**Selecting crystals with the half-Heusler structure by their density of states near the Fermi level**

The aim was to find which of 9 crystals with the half-Heusler structure has a density of states near the Fermi level of 0.25 states/eV per atom, within 0.02 states/eV per atom. Candidates were calculated one after another using PBEsol in SIESTA 5.4.2.

The mean nearest-neighbour distance of each candidate is known from earlier calculations and is listed below.

| candidate | mean nearest-neighbour distance (Å) |
|---|---|
| MgInSb | 3.05 |
| ZnAgSb | 2.76 |
| InAuBi | 2.95 |
| CaHgBi | 3.09 |
| MgHgSb | 2.94 |
| HfWSi | 2.65 |
| LiPbBi | 3.17 |
| TiVSi | 2.58 |
| NiPdSi | 2.37 |

Earlier results for crystals with the half-Heusler structure show that those with a larger mean nearest-neighbour distance mostly have a lower density of states near the Fermi level. This trend guides the choice of candidates.

We started with NiPdSi, which gave 0.64 states/eV per atom.

Since the value was above the target, we chose a crystal with a larger mean nearest-neighbour distance. The choice was ZnAgSb, at 2.76 Å, which gave 0.29 states/eV per atom.

The value was too high. The next candidate, MgHgSb, has a larger mean nearest-neighbour distance of 2.94 Å, and it gave 0.56 states/eV per atom.

With MgHgSb, the result moved away from the target. This shows that the mean nearest-neighbour distance is not the whole story. With the result above the target, we turned to LiPbBi, whose mean nearest-neighbour distance of 3.17 Å is larger. It yielded 0.24 states/eV per atom.

It is therefore the crystal that was looked for. The search required four runs.